The question is which of 10 crystals of space group R-3m reaches a minimum direct gap of 4.2 eV, to within 0.1 eV. Each candidate is calculated separately with rSCAN, using VASP 6.6.1.

The following table gives the formation energy of the candidates, taken from earlier calculations.

```
candidate  formation energy (eV/atom)
RbBiS2                         −0.897
Ba2NCl                         −1.591
Ba2AsCl                        −1.979
NaSbTe2                        −0.530
ZrHfO4                         −3.815
SiGe                            0.017
LiSbTe2                        −0.497
Ge3Sn3N8                        0.037
NaTaN2                         −1.152
Ba2SbCl                        −1.872
```

Among crystals of space group R-3m, a higher formation energy mostly goes with a smaller minimum direct gap, as earlier results show. We use this to choose among the candidates. We start with Ba2SbCl, which gives 1.2 eV. The value is short of the target, so a crystal with a lower formation energy comes next. For ZrHfO4, with −3.815 eV/atom, the result is 4.2 eV. The result lies within the tolerance around the target, which makes this crystal the answer to the search.